Calculations with rev-vdW-DF2 in VASP are used to find the pressure at which InBi3S6 (R3m) has a lattice parameter c of 53.9478 Å, to within 0.0700 Å. The choice is limited to 0, 0.5, 1 and 1.5 GPa, because runs were possible only at these settings.

The first run, at 0 GPa, gives 55.0292 Å. Up to this point the value was too high. It is known that pressure usually shortens the lattice parameters, so the search moved to 1 GPa and obtained 53.9839 Å. The difference from the target is within the tolerance, and the search was complete after two runs.